Here is how I searched the 12 crystals that contain niobium for one with a longitudinal speed of sound of 5.8 km/s, to within 0.1 km/s. Each longitudinal speed of sound was calculated separately with PET-OMat-S in UPET 0.3.1.

The table below lists the mean atomic mass of each candidate, which was already known.

```json
[
  {"candidate": "TiNb4N5 (C2/m)", "mean atomic mass (u)": 49.0},
  {"candidate": "ZrTaNb4N6 (C2/m)", "mean atomic mass (u)": 60.7},
  {"candidate": "NbMoGe4 (P4/mmm)", "mean atomic mass (u)": 79.9},
  {"candidate": "LiNbMoO6 (R3)", "mean atomic mass (u)": 32.4},
  {"candidate": "Sr2TiNbO6 (P4/mmm)", "mean atomic mass (u)": 41.2},
  {"candidate": "TaNbC2 (P-6m2)", "mean atomic mass (u)": 74.5},
  {"candidate": "TaNbAl10Pt4 (Cmmm)", "mean atomic mass (u)": 82.7},
  {"candidate": "NbCoSi2 (Pmmm)", "mean atomic mass (u)": 52.0},
  {"candidate": "K2NbSbO6 (P4/mmm)", "mean atomic mass (u)": 38.9},
  {"candidate": "TaNbSe8 (P422)", "mean atomic mass (u)": 90.6},
  {"candidate": "TaNb (P4/nmm)", "mean atomic mass (u)": 136.9},
  {"candidate": "Ta5Nb3N8 (Amm2)", "mean atomic mass (u)": 81.0}
]
```

Since earlier results for crystals that contain niobium show that a higher mean atomic mass mostly comes with a lower longitudinal speed of sound, I let this guide the choice. My first choice was TaNbC2, and its longitudinal speed of sound turned out to be 6.2 km/s. Since the result was above the target, I moved to TaNbAl10Pt4, with a higher mean atomic mass of 82.7 u, and got 4.8 km/s. On a straight line through the previous two points the target falls at a mean atomic mass of about 76.8 u. Taking the nearest candidate left, NbMoGe4 (79.9 u), gave 5.8 km/s. That matches 5.8 km/s, so this crystal is the one the search was after.